Searching crystals that contain hafnium for a target longitudinal speed of sound

This search goes through 14 crystals that contain hafnium one at a time, calculating the longitudinal speed of sound with PBEsol in VASP 6.6.1, until one reaches 6.04 km/s within 0.20 km/s. Earlier calculations give the volume per atom of each candidate:

| candidate | structure | volume per atom (Å³) |
|---|---|---|
| HfRuSi | half-Heusler | 17.752 |
| Hf3Ge | Pm-3n | 19.286 |
| HfNb2C3 | P-3m1 | 11.372 |
| CsRbHfI6 | F-43m | 41.954 |
| HfSi2 | Fddd | 15.732 |
| HfSnS4 | I-4 | 27.656 |
| HfAlC2 | P-6m2 | 13.126 |
| HfZnCu2 | Heusler | 14.091 |
| HfSnO4 | Cmmm | 12.307 |
| CaHfZnIr | F-43m | 18.305 |
| Hf2AlRu3 | P-3m1 | 15.364 |
| HfC | rock salt | 12.207 |
| Hf3Pd5 | P4/mmm | 16.745 |
| ZrHfTiSiO8 | P2 | 11.883 |

For crystals that contain hafnium, earlier results show that a larger volume per atom mostly goes with a lower longitudinal speed of sound. The choice of candidate follows this.

First up is CaHfZnIr: its longitudinal speed of sound comes out at 3.92 km/s. The result is below the target, so we moved to HfNb2C3, whose volume per atom is smaller at 11.372 Å³. It gives 7.72 km/s. A straight line through the last two results puts the target at a volume per atom of about 14.437 Å³. Of those left, HfZnCu2 comes nearest (14.091 Å³), and it gives 4.37 km/s. Linearly, the target should lie at a volume per atom of about 12.736 Å³. The nearest remaining crystal is HfAlC2 (13.126 Å³), which gives 5.93 km/s. This meets the target of 6.04 km/s, so it is the crystal in question.